**Crystals that contain hafnium: selection by maximum zone-centre phonon frequency without LO shift**

The maximum zone-centre phonon frequency without LO shift of 12 crystals that contain hafnium is calculated one by one with PET-OMat-S (UPET) until one reaches 884.4 cm⁻¹ within 20.0 cm⁻¹.

Known values of mean nearest-neighbour distance from previous calculations, per candidate:

\begin{tabular}{lr}
\hline
candidate & mean nearest-neighbour distance (Å) \\
\hline
HfSiN2 (P4/mmm) & 2.24 \\
HfTi2VSi4 (Pmm2) & 2.58 \\
Hf7V (P-6m2) & 3.01 \\
HfSi3O8 (Cmmm) & 1.82 \\
HfCrCN (P3m1) & 2.12 \\
MgHfTlAg (F-43m) & 3.01 \\
HfV2SiO8 (I-4) & 1.80 \\
ZrHfVN3 (P3m1) & 2.19 \\
HfNbC2 (P4/mmm) & 2.28 \\
HfSi5Ge3C3 (Pm) & 2.07 \\
HfTi2MoO8 (C222) & 2.00 \\
HfTiSi4 (P2/c) & 2.57 \\
\hline
\end{tabular}

Previous results for crystals that contain hafnium: larger mean nearest-neighbour distance, mostly lower maximum zone-centre phonon frequency without LO shift. Used to order the candidates.

Run 1, HfTi2MoO8: maximum zone-centre phonon frequency without LO shift 776.5 cm⁻¹.

Below target, so smaller mean nearest-neighbour distance next: HfSi3O8, mean nearest-neighbour distance 1.82 Å, gives 889.9 cm⁻¹.

This crystal fits. No further candidates checked.